For AlP (zinc blende), the shear strain between [001] and [110] is sought at which the mean nearest-neighbour distance equals 2.3681 Å to within 0.0005 Å. The runs use PBEsol in GPAW 26.7.0. Calculations can be done at 0, +0.75, +1.5 and +2.25 % and at no other setting.

The search begins at 0 %, with a result of 2.3713 Å.

A value that is too high at the outermost setting leaves a single direction open. The search therefore continues with +0.75 % and obtains 2.3681 Å.

The result lies close enough to 2.3681 Å, so the search stops after two runs.